Our task is to find the share of O replaced by S for which the formation energy of MgZn4O5 (Imm2) comes to -1.12 eV/atom, allowing a deviation of 0.04 eV/atom. The calculations are done with r2SCAN in the unnamed plane-wave code. Keep in mind that the search is limited to the settings 0, 40, 60, 80 and 100 %, because runs can only be carried out at these.

A first run at 60 % returns -1.35 eV/atom.

This is too low, and a single run does not tell us which way to go. So we make a second run, at 80 %, which gives -1.27 eV/atom.

The last step went the right way, but not far enough, so we go further, to 100 %. This gives -1.12 eV/atom.

This meets the target within the tolerance, and the search stops here. All together, three runs were made.